Which of 11 crystals of space group P4mm that contain oxygen has a lattice parameter a of 3.860 Å, within 0.010 Å? The lattice parameter a is calculated with rev-vdW-DF2 in VASP 6.6.1, one candidate at a time. Known mean atomic mass of the candidates:

```
candidate   mean atomic mass (u)
CdCu2Pb3O6                  79.8
CdPb3O4                     99.8
Zn3Sn5O8                    57.4
LiGaO2                      27.2
CdPbO2                      87.9
MgCdPb2O4                   76.9
Mg2CdSnO4                   43.0
CdCu2Sn3O6                  57.6
Mg2CdCuO4                   36.1
TiGeO3                      33.7
CdCu2Ge3O6                  46.1
```

For crystals of space group P4mm that contain oxygen, earlier results link a higher mean atomic mass mostly to a larger lattice parameter a. The search uses this to choose candidates.

1. The first candidate is TiGeO3, with a lattice parameter a of 3.748 Å.
2. Too low, hence a higher mean atomic mass. Mg2CdSnO4, at 43.0 u, gives 3.918 Å.
3. A straight line through the last two results puts the target at a mean atomic mass of about 39.8 u. Of those left, Mg2CdCuO4 comes nearest (36.1 u) and gives 3.855 Å.

The result is within the tolerance, and this crystal is the one sought.